The question here is at which strain along [1-100] under uniaxial stress the density of Al2O3 (R-3c) reaches 3.941 g/cm³, to within 0.006 g/cm³. We answer it with PBEsol calculations in VASP. Runs were not possible at arbitrary settings. We could use 0, +1.5, +3 and +4.5 % and no others.

A first run at 0 % returns 3.954 g/cm³. The result so far is too high. Since stretching a crystal usually lowers its density, the next setting should lie on the side that corrects this, so we ran +3 %, which gave 3.892 g/cm³. At 0 % we were on one side of the target and at +3 % on the other. The next run, at +1.5 %, sits between the two and gives 3.923 g/cm³. Here the search stops without success. Settings 0 % and +1.5 % sit next to each other, and their results fall on either side of 3.941 g/cm³, but neither is close enough. The nearer one is 0 %, which gave 3.954 g/cm³. Drawing a straight line between the two results puts the target at roughly +0.6 %.